My aim was to find the strain along [100] under uniaxial stress for which the uniaxial stress of SiO2 (C222_1) comes to 0.7 GPa with an accuracy of 0.1 GPa. I did this with PBE in VASP. Only -2.4, -1.2, +1.2 and +2.4 % could be used as settings in my runs.

I began with a run at +2.4 %, which gave 1.1 GPa. The value so far was too high. Since more stretching needs more tensile stress, I moved to +1.2 %, which gave 0.7 GPa. Because this result is within the tolerance of the target, I did not need any further runs.